**Selecting among crystals that contain neodymium a crystal with a chosen formation energy**

We wish to identify which of 15 crystals that contain neodymium comes within 0.100 eV/atom of a formation energy of -0.427 eV/atom. Each candidate is calculated separately in VASP 6.6.1 with PBE+U.

We already know the mean atomic mass of all candidates. It is listed below.

| candidate | mean atomic mass (u) |
|---|---|
| NdEuC5 (C2/c) | 51 |
| NdVO3 (Pnma) | 49 |
| NdEuSi9 (Pmmn) | 50 |
| Nd2GdAlCo3 (Cmcm) | 93 |
| Sr2Nd2Mn3O10 (I4/mmm) | 46 |
| NdMnO3 (Pnma) | 49 |
| Ba2Nd2Fe4O11 (Cmmm) | 51 |
| Ca3NdMn4O12 (Pm) | 34 |
| NdNiO3 (Pnma) | 50 |
| NdCrSO6 (P-31c) | 36 |
| Nd2EuMn11B4 (P6/mmm) | 60 |
| La3NdCr4O12 (Pm) | 48 |
| LaNdCo2O6 (Pmc2_1) | 50 |
| Li8Nd5Eu2Ge10 (Cmmm) | 72 |
| NdGd2Ga10Rh (Pmmm) | 90 |

Earlier results for crystals that contain neodymium show that those with a higher mean atomic mass mostly have a higher formation energy. We use this trend to guide our choice.

1. A first calculation is made for Sr2Nd2Mn3O10. The result is -2.827 eV/atom.
2. This is too low, so we next choose a crystal with a higher mean atomic mass: NdGd2Ga10Rh, whose mean atomic mass is 90 u. It gives -0.560 eV/atom.
3. The last two results define a straight line, which reaches the target at a mean atomic mass of approximately 93 u. The remaining candidate nearest to this is Nd2GdAlCo3, with 93 u, and it gives -0.222 eV/atom.

In summary, the search closes without a result. The results so far and the guiding rule point to a mean atomic mass between 90 u and 93 u, but no untried candidate lies in that range. Across three runs, the closest value was -0.560 eV/atom, obtained for NdGd2Ga10Rh.